At which biaxial strain in its plane does the minimum direct gap of ScTeCl (single layer) equal 1.55 eV, within 0.01 eV? PBEsol calculations in Quantum ESPRESSO are used to answer this. Runs are available at 0, +1, +2 and +3 % and at no intermediate or further settings.

A first run at 0 % results in 1.42 eV. The first run used a setting at one end of the available range, and the result was too low. Only settings on one side are therefore left, and +2 % was run next. It gave 1.51 eV. Drawing a straight line through the last two points puts the target near +2.9 %. The run at +3 %, the nearest available setting, gives 1.55 eV. Since this is close enough to 1.55 eV, the search is complete.